The task: find one of 11 crystals that contain sulfur whose minimum direct gap is 0.57 eV, within 0.09 eV. We calculate candidates one by one with r2SCAN in the unnamed code. Here is the formation energy of each candidate, as known from earlier calculations.

| candidate | structure | formation energy (eV/atom) |
|---|---|---|
| Mg3ZnS4 | P-43m | -1.4865 |
| MgZnSeS | P3m1 | -1.1852 |
| ZnCd2S3 | Imm2 | -0.8725 |
| TiSO5 | Pnma | -2.2226 |
| ZnHgSeS | Pmm2 | -0.5568 |
| Ag3PS4 | Pmn2_1 | -0.2859 |
| GaAuS2 | I-42d | -0.4638 |
| GaCuHg2S4 | I-4 | -0.4789 |
| TeSO6 | R-3 | -0.6156 |
| GaInAg2S4 | I-4 | -0.6243 |
| PbSbS2Br | C2/m | -0.6335 |

Among crystals that contain sulfur, a higher formation energy mostly goes with a smaller minimum direct gap, as earlier results show. This guides our next pick.

We start with GaAuS2. The result is 0.36 eV. Too low. ZnHgSeS has a lower formation energy, -0.5568 eV/atom. Its result is 0.51 eV. So this crystal is the one we want. The search ends.